At which share of Se replaced by S does the lattice parameter a of BeSe (zinc blende) come to 4.8941 Å, within 0.0100 Å? We answered this with optB88-vdW calculations in SIESTA 5.4.2. Only 0, 25, 50, 75 and 100 % are available as settings for the runs.

The run at 100 % gives 4.8716 Å. The result of the first run was too low. That run used a setting at the end of the range, so only one side was left to search. With 75 %, the value was 4.9292 Å. Neither 75 % nor 100 % gives a result within the tolerance, although the two settings are neighbours and the target of 4.8941 Å lies between their results. The best result is 4.8716 Å, for 100 %. A straight line through both results reaches the target at roughly 90 %.